The aim is to find, among 9 single layers, a crystal with an electron affinity of 6.66 eV within 0.08 eV. Candidates are calculated one after another with PBEsol in GPAW. The crystal structures had been relaxed with rev-vdW-DF2 before these calculations. Below, the band gap of each candidate is given as found in earlier calculations.

| candidate | band gap (eV) |
|---|---|
| WTe2 | 1.11 |
| SnBiSbTe4 | 0.65 |
| InI | 2.18 |
| WMoTe2Se2 | 1.27 |
| BP | 0.86 |
| WS2 | 1.88 |
| SnPbO2 | 2.47 |
| ScFeCl6 | 0.74 |
| CrBr3 | 1.50 |

Among single layers, a larger band gap mostly goes with a smaller electron affinity, according to earlier results. The search uses this to choose the next candidate. First in line is WTe2, with a calculated value of 3.66 eV. Since the value is too low, we turn to ScFeCl6, with a smaller band gap of 0.74 eV. The result is 6.62 eV. This crystal meets the target within the tolerance, which ends the search after two runs.